How biaxial strain in the (0001) plane controls the minimum direct gap of Cd2TeSe (R3m)

We look for the biaxial strain in the (0001) plane that gives Cd2TeSe (R3m) a minimum direct gap of 0.25 eV, to within 0.01 eV. Each run is a revPBE+D3(BJ) calculation in CP2K 2026.2. Each run must use one of the listed settings. These are -2, -1, 0, +1 and +2 %.

We start at +2 %. The result is 0.39 eV. Because the first run sat at the end of the range and came out too high, only one side can be searched. 0 % is tried next. It yields 0.32 eV. The linear estimate from the last two runs is −2.0 %. Nearest to that is −2 %, which gives 0.25 eV. That is close enough to 0.25 eV. The search stops after three runs.

Here are the runs, in the order in which they were carried out.

| strain (%) | minimum direct gap (eV) |
|---|---|
| 2 | 0.39 |
| 0 | 0.32 |
| −2 | 0.25 |